Using share of Rh replaced by Co to adjust the net spin moment per atom of Rh (fcc)

For Rh (fcc), the net spin moment per atom depends on the share of Rh replaced by Co. We look for the setting that gives 0.90 μB, within 0.06 μB, using PBEsol in GPAW 26.7.0. The atomic positions and cell shapes had already been relaxed with PBE. The present calculations start from those structures. Not every setting can be computed. The runs are limited to 25, 50, 75 and 100 %.

The search begins at 50 %, and this run gives 1.00 μB. That is too high. One run does not show which way to go, so a second run follows at 75 %. It gives 1.46 μB. That step took us away from the target. We turn around and try 25 %, obtaining 0.72 μB. The settings 25 % and 50 % are neighbours, and the target of 0.90 μB lies between their results. Neither result is within the tolerance, though. The closest is 50 %, with 1.00 μB. A straight line between the two results reaches the target at about 41 %.